**Finding the biaxial strain in the (111) plane that gives NaF (rock salt) a wanted minimum direct gap**

The task in this entry is to find the biaxial strain in the (111) plane at which the minimum direct gap of NaF (rock salt) comes to 6.004 eV, with a tolerance of 0.010 eV. I use PBEsol in Quantum ESPRESSO. Before these calculations I relaxed the crystal structures with a different method, PBE. For this question I am restricted to runs at -2, -1, 0, +1 and +2 %.

At +1 % the result is 5.862 eV.

Too low. To find the direction I need a second point, and at -1 % I obtain 6.003 eV.

The result falls inside the tolerance, and I stop the search at this point.